Among 14 crystals that contain bismuth, we look for one that reaches a band gap of 1.23 eV, within 0.05 eV, calculating each candidate with r2SCAN in the unnamed code.

We know the volume per atom of each candidate from earlier calculations, and the table shows these values.

```
candidate              volume per atom (Å³)
Bi2SO2 (I4/mmm)                        17.7
Ca3BiP (P-6m2)                         36.5
GeBiSbS4 (I-4m2)                       24.0
CuPd3Sn2Bi2 (Pmm2)                     21.3
LaNiBi (half-Heusler)                  25.1
HfRhBi (half-Heusler)                  21.6
BaNaTiBiO6 (F-43m)                     13.3
AlBiO3 (R-3c)                          10.8
Sr3BiAs (Pm-3m)                        40.1
LuBiO4 (C2/c)                          12.7
Ni3Sn2Bi2 (C2/m)                       19.3
La2BiO2 (I4/mmm)                       23.7
CdBi2O6 (Pmn2_1)                       14.2
TaNbBi2O10 (Pm)                        15.0
```

Earlier results for crystals that contain bismuth show that those with a larger volume per atom mostly have a smaller band gap, and this guides the choice of the next candidate. The first candidate, LaNiBi, gives 0.50 eV. The result lies below the target. We therefore turn to Bi2SO2, whose volume per atom of 17.7 Å³ is smaller, and obtain 1.21 eV. So the search ends here, with the crystal it looks for.